**A crystal with the wanted effective hole mass, picked from crystals of space group I422**

Looking for an effective hole mass of 0.53 mₑ within 0.08 mₑ among 9 crystals of space group I422, calculating one candidate at a time with r2SCAN in VASP. Earlier calculations give the band gap for all candidates, collected in this table.

```
candidate	band gap (eV)
KLiSn4I10	1.69
CsLiSn4Cl10	3.29
CsKH2F4	7.29
KLiSn4Br10	2.59
KNaIn2Te4	1.20
Sr2Hf2TeO5	2.17
Ga3TlS4	0.70
GaIn3Te4	0.30
GaTl3S4	0.60
```

Earlier work on crystals of space group I422 suggests a rule of thumb: where the band gap is larger, the effective hole mass is mostly larger too. We follow it here.

The first run is KLiSn4I10, giving 2.33 mₑ.

Too high, so we chose GaIn3Te4, with a smaller band gap of 0.30 eV. It gives 0.35 mₑ.

From a straight line through the last two results, we'd want a band gap near 0.43 eV. GaTl3S4 comes nearest (0.60 eV) and gives 0.51 mₑ.

This one fits 0.53 mₑ within the tolerance, so the search ends here after three runs.